A value of the number of layers is looked for at which the electron affinity of MoS2 (P6_3/mmc) lies within 0.010 eV of 4.316 eV. The calculations are done in VASP 6.6.1 with PBE+D3(BJ). Runs are restricted to a fixed set of settings, namely 1, 2, 3 and 4 layers.

The search is started at 1 layer, where 4.104 eV is obtained. The search was started at an extreme setting, and the result came out too low. Only one direction is left open. With 2 layers, the next run yields 4.190 eV.

The direction of the last step was correct, but a larger change is needed. The calculation is therefore repeated at 3 layers, and 4.275 eV is found. The value has moved towards the target, but not far enough. So the setting is moved further in the same direction, to 4 layers, where 4.316 eV is obtained. With 4.316 eV at 4 layers, the target of 4.316 eV is met, after four runs in total.